Among 14 crystals that contain aluminium, I looked for one with a formation energy of -2.954 eV/atom, within 0.050 eV/atom, calculating the formation energy with LDA in GPAW for one candidate at a time.

From earlier calculations, the mean nearest-neighbour distance of every candidate is already known. The values are as follows.

| candidate | structure | mean nearest-neighbour distance (Å) |
|---|---|---|
| AlGaPN | P3m1 | 2.02 |
| Al3NiRu2 | P-3m1 | 2.50 |
| Al3InO6 | R3 | 1.89 |
| NbAlCo2 | Heusler | 2.53 |
| AlPtPb | Imma | 2.70 |
| TiAl3 | I4/mmm | 2.67 |
| Al2In2As3P | Cm | 2.46 |
| Al5GaN6 | P3m1 | 1.89 |
| AlCu3 | P4/mmm | 2.53 |
| Al2SbAs | P3m1 | 2.50 |
| Ti2TaAl10W3 | P4mm | 2.70 |
| AlCuTe2 | P3m1 | 2.52 |
| AlGa2As3 | P3m1 | 2.44 |
| Al3GaSb3As | R3m | 2.53 |

For crystals that contain aluminium, earlier results indicate that the formation energy is mostly higher where the mean nearest-neighbour distance is larger. The choice of candidates followed this.

Starting with AlGaPN, I obtained a formation energy of -0.489 eV/atom. As the value was too high, I moved to Al3InO6, whose mean nearest-neighbour distance of 1.89 Å is smaller. It gave -2.975 eV/atom. This is the crystal sought. The search took two runs in total.